Here's the question. At what biaxial strain in the (110) plane does the strain normal to the plane of ZnAl6Hg (P4/mmm) reach -1.2 %, within 0.3 %? We answer it with PBEsol calculations in VASP. We can't pick any setting we like. We can run at -2.4, -1.2, +1.2 and +2.4 %, and only there.

The first run is at -1.2 %, and it gives 0.9 %. Right now we are too high. Here is the physics: a crystal that is stretched in a plane usually gets thinner across it. That points to +2.4 %. The result is -3.1 %.

The straight line through the last two results reaches the target near +0.7 %. So next is +1.2 %, the closest we have. That gives -1.2 %. That is inside the tolerance. We end the search after three runs.